# Finding the strain along [001] under uniaxial stress that gives Ba2ZrHfO6 (P4/mmm) a chosen maximum zone-centre phonon frequency without LO shift

For Ba2ZrHfO6 (P4/mmm), what strain along [001] under uniaxial stress gives a maximum zone-centre phonon frequency without LO shift of 701.4 cm⁻¹ within 4.0 cm⁻¹? Calculations with PBEsol, done in VASP, will tell us. Keep in mind that the search is limited to the settings 0, +0.75, +1.5 and +2.25 %, because runs can only be carried out at these.

To start, we try 0 %, which gives 726.1 cm⁻¹. We started at the edge of the range of settings. That result was too high, which left only the settings on one side as candidates. Of these, +1.5 % came next, with a result of 676.6 cm⁻¹.

From a linear estimate based on the last two runs, about +0.75 % should reach the target. The closest setting available is +0.75 %, giving 700.9 cm⁻¹. This meets the target within the tolerance, and the search stops here. All together, three runs were made.